There are 14 crystals that contain cadmium to choose from. The aim is a volume per atom of 11.7 Å³, within 0.7 Å³. Candidates are calculated one after the other with PET-OMat-S in UPET 0.3.1.

The mean atomic mass of all candidates is already available. It is listed below.

```
candidate,structure,mean atomic mass (u)
SrCd3F8,Pm-3m,48.1
MgCdGeSnO6,R3,42.4
Mg2CdN2,P-3m1,37.8
Cr4CdCoO8,F-43m,36.2
Mg3CdTe3Se,P4/mmm,80.9
Cd2Sn2PbS5,I4/mmm,83.0
Cd8SeS7,P3m1,75.2
CdS,R3m,72.2
Cd3SeS2,Cmc2_1,80.1
MnCdS2,P3m1,57.9
MgCdTe2,P-6m2,98.0
Ga4CdAs4S,R3m,72.3
ZnCdSi4O10,Amm2,28.1
Cd2Hg2TeS3,P3m1,106.2
```

We use a rule from earlier results for crystals that contain cadmium. In these crystals, the volume per atom mostly rises with the mean atomic mass. So a higher mean atomic mass points to a larger volume per atom.

First, Mg3CdTe3Se is calculated. Its volume per atom is 26.0 Å³. The result is too high. The search moves to a lower mean atomic mass. The next candidate is Cr4CdCoO8, at 36.2 u. It yields 11.5 Å³. This crystal meets the target within the tolerance. No further candidates are needed.